At which share of Br replaced by I does the band gap of CsPbBr3 (cubic perovskite) come to 1.782 eV, within 0.010 eV? I used PBE calculations in the unnamed code to find out. Calculations are possible at 0, 16.7, 66.7, 83.3 and 100 % only, and at no other setting.

My first run was at 66.7 %, and the result is 1.512 eV. The value is too low. With a single run the direction is not yet clear, so I tried 83.3 % next, which gives 1.502 eV. Wrong direction. On the other side, at 16.7 %, the result is 1.659 eV. That was the right direction, but not far enough. The next run, at 0 %, gives 1.780 eV. With this result the search is finished, after four runs in total.